# Matching a target formation energy within crystals that contain gallium

The task is to find, among 12 crystals that contain gallium, one with a formation energy of -0.3594 eV/atom ± 0.0200 eV/atom. The candidates are calculated one after another with PET-OMAD-S in UPET. Values of volume per atom, known from earlier calculations, are as follows for each candidate.

```json
[
  {"candidate": "Ga3As2P", "structure": "P6_3mc", "volume per atom (Å³)": 21.81},
  {"candidate": "GaIn4Sb5", "structure": "R3m", "volume per atom (Å³)": 33.41},
  {"candidate": "Al6GaSbN8", "structure": "Pm", "volume per atom (Å³)": 11.35},
  {"candidate": "GaIn7As8", "structure": "Pmm2", "volume per atom (Å³)": 27.56},
  {"candidate": "GaInB2N4", "structure": "I-4", "volume per atom (Å³)": 8.92},
  {"candidate": "GaAuNCl", "structure": "R3m", "volume per atom (Å³)": 15.24},
  {"candidate": "AlGaIn4As6", "structure": "C222", "volume per atom (Å³)": 26.34},
  {"candidate": "Al2Ga2InAs3P2", "structure": "Pm", "volume per atom (Å³)": 22.75},
  {"candidate": "BaGa2Au3", "structure": "P-3m1", "volume per atom (Å³)": 21.71},
  {"candidate": "GaIn4Sb3As2", "structure": "Cm", "volume per atom (Å³)": 30.69},
  {"candidate": "Ga3InSb2As2", "structure": "Pm", "volume per atom (Å³)": 26.90},
  {"candidate": "AlGa3P4", "structure": "Cm", "volume per atom (Å³)": 20.21}
]
```

Earlier results for crystals that contain gallium show that those with a larger volume per atom mostly have a higher formation energy. This guides the choice of candidates.

The calculation for Al6GaSbN8, the first candidate, gives a formation energy of -0.9955 eV/atom.

The value is too low. Moving to a larger volume per atom, we calculate GaIn7As8, whose volume per atom is 27.56 Å³, and obtain -0.2040 eV/atom.

From a linear estimate, the target corresponds to a volume per atom of roughly 24.38 Å³. We therefore calculate Al2Ga2InAs3P2, whose volume per atom of 22.75 Å³ is nearest to this, and obtain -0.3570 eV/atom.

Since this value is within the tolerance of the target, the crystal is the one sought, found after three runs.